The task was to identify which of 8 crystals of two elements has a minimum direct gap of 4.18 eV within 0.10 eV. The minimum direct gap was computed successively for individual candidates with HSE06 in Quantum ESPRESSO. Prior to these calculations, the geometries were relaxed with r2SCAN+rVV10.

Below, each candidate is listed together with its known mean atomic mass.

```
candidate    structure  mean atomic mass (u)
MoO3            P2_1/m                  36.0
BN               P-6m2                  12.4
AlN           P6_3/mmc                  20.5
CrF6               R-3                  23.7
BP            P6_3/mmc                  20.9
BN                 R3m                  12.4
BN         zinc blende                  12.4
WCl6             Im-3m                  56.6
```

For crystals of two elements, earlier results indicate that the minimum direct gap is mostly smaller where the mean atomic mass is higher. The search made use of this relation.

1. For WCl6, the first candidate, the calculation yields 2.77 eV.
2. The value lies below the target. The next candidate, MoO3, has a lower mean atomic mass of 36.0 u and gives 4.13 eV.

With 4.13 eV, MoO3 meets the target of 4.18 eV after two runs.